This report tracks a search: we vary the share of Hf replaced by Nb for HfC (rock salt) until its bulk modulus reaches 259.7 GPa within 2.0 GPa, calculating with PET-OMAD-S in UPET 0.3.1. At present the workflow accepts just the settings 0, 25, 50, 75 and 100 %.

The first run, at 100 %, gives 264.7 GPa.

At the outermost setting the first run gives a value that is too high. The remaining candidates all lie on one side, and the next run, with 50 %, gives 253.9 GPa.

By a linear estimate, the target lies at about 77 %. The run at 75 %, the nearest available setting, gives 264.1 GPa.

Between 50 % and 75 %, which sit next to each other among the available settings, the result crosses 259.7 GPa without either run landing within the tolerance. The search reports 75 % as the closest, at 264.1 GPa. Linear interpolation gives about 64 %.